We seek, among 11 gallium vacancies, a crystal whose defect formation energy equals 7.53 eV to within 0.20 eV. Each candidate is computed in turn with r2SCAN in the unnamed plane-wave code. For each candidate, the outward shift of the neighbours from earlier calculations is shown below.

```
candidate,crystal structure,defect,mean outward shift of neighbours (Å)
ZnGa2S4,I-4,"Ga vacancy (site 2 of 2), cell of 34 atoms",0.0
GaIn3N4,P-43m,"Ga vacancy, cell of 31 atoms",0.4
Ga5PN4,R3m,"Ga vacancy (site 2 of 5), cell of 29 atoms",0.3
LuGaIn2O6,R3,"Ga vacancy, cell of 39 atoms",0.2
ZrTi2Ga4,I4/mmm,"Ga vacancy, cell of 27 atoms",-0.1
Ga2InP3,I-4m2,"Ga vacancy, cell of 29 atoms",-0.1
Ga2Ag2Te3S,C2,"Ga vacancy, cell of 31 atoms",-0.1
Al2GaInN4,Cm,"Ga vacancy (site 2 of 2), cell of 31 atoms",0.2
BaGa6Ir,P4/mmm,"Ga vacancy (next to 5 Ga), cell of 31 atoms",0.1
Ga4In2Sb3P3,Pmm2,"Ga vacancy (next to 4 P), cell of 23 atoms",-0.3
Ga2InAu2,P6_3/mmc,"Ga vacancy, cell of 29 atoms",0.0
```

Among gallium vacancies, a larger outward shift of the neighbours has mostly gone with a higher defect formation energy in earlier results. The choice of candidates follows this trend.

1. The first candidate, the Ga vacancy in ZnGa2S4, gives a defect formation energy of 5.79 eV.
2. Since the value is too low, the Ga vacancy in BaGa6Ir is tried next, having a larger outward shift of the neighbours of 0.1 Å. It yields 1.28 eV.
3. Against expectation, the Ga vacancy in BaGa6Ir moves the result away from the target, so more than outward shift of the neighbours is at work. The search proceeds. A larger outward shift of the neighbours is needed, and the Ga vacancy in GaIn3N4 (0.4 Å) is calculated next, returning 7.50 eV.

The result matches the target of 7.53 eV, so this crystal is the one sought.